The question is which of 10 crystals of three elements has a volume per atom of 29.2 Å³, within 0.6 Å³. We calculate the volume per atom with PBE in VASP, one candidate at a time.

For each candidate the mean atomic mass is already available, as listed below.

| candidate | structure | mean atomic mass (u) |
|---|---|---|
| GeSnSe3 | cubic perovskite | 85.7 |
| ScGa3N2 | P3m1 | 47.0 |
| TiGeSe4 | P6/mmm | 72.7 |
| LiY2Ge2 | P6/mmm | 66.0 |
| TiCdTe3 | cubic perovskite | 108.6 |
| HfSi2O6 | C222 | 36.7 |
| KCdRu | P4/mmm | 84.2 |
| Ti4N3O | Pm-3m | 31.2 |
| Ti3PdSi | P-6m2 | 55.6 |
| Ca2PbB | P-6m2 | 74.5 |

So for crystals of three elements, the earlier results suggest a rule: when the mean atomic mass is higher, the volume per atom is mostly larger too. We use that to pick candidates. First we calculate TiGeSe4. The result is 20.0 Å³. Too low. We go to a higher mean atomic mass and take TiCdTe3, whose mean atomic mass is 108.6 u. That gives 31.4 Å³. Too high. We go to a lower mean atomic mass and take GeSnSe3, whose mean atomic mass is 85.7 u. That gives 29.0 Å³. The result for GeSnSe3 is 29.0 Å³, which meets the target after three runs altogether.